We look for the crystal among 10 films with (11-20) faces whose ionisation energy is 8.59 eV, within 0.20 eV, and calculate the ionisation energy of one candidate at a time with HSE06@PBE in GPAW 26.7.0. A prior relaxation with PBEsol supplies the crystal structures for these calculations.

For each candidate, earlier calculations already provide the band gap. The following table summarises these values.

```
candidate         crystal structure                   film  band gap (eV)
CsBiF6(11-20)                     –  8 Å, F at the surface          5.574
Al2InAs3(11-20)                P3m1                  4.1 Å          2.461
LaAgO2(11-20)                  R-3m                  3.8 Å          4.021
SiGe(11-20)                    P3m1        3.9 Å, H-capped          2.830
AlInO3(11-20)                   R3c                  5.2 Å          3.130
AlGa2N3(11-20)                 P3m1                  6.3 Å          3.166
HfSiC2(11-20)                   R3m                 11.5 Å          1.197
Zn2TeS(11-20)                   R3m                  8.1 Å          2.750
ZnHgS2(11-20)                   R3m                  5.9 Å          2.536
SrZnCdAs2(11-20)               P3m1                  8.6 Å          1.197
```

Among films with (11-20) faces, a larger band gap mostly goes with a higher ionisation energy, as earlier results show. The search uses this to pick candidates.

For the first candidate, SiGe(11-20), the calculation gives 5.40 eV.

Since the value is too low, the search moves to CsBiF6(11-20), whose band gap is larger at 5.574 eV. Its result is 11.55 eV.

The last two results, joined by a straight line, reach the target at a band gap of about 4.253 eV. Next comes LaAgO2(11-20), the closest left at 4.021 eV, which gives 5.58 eV.

No untried candidate has a band gap between 4.021 eV and 5.574 eV, the range in which the results so far and the guiding rule place the wanted crystal. The search therefore ends here, after three runs. It comes closest to the target of 8.59 eV with CsBiF6(11-20), at 11.55 eV.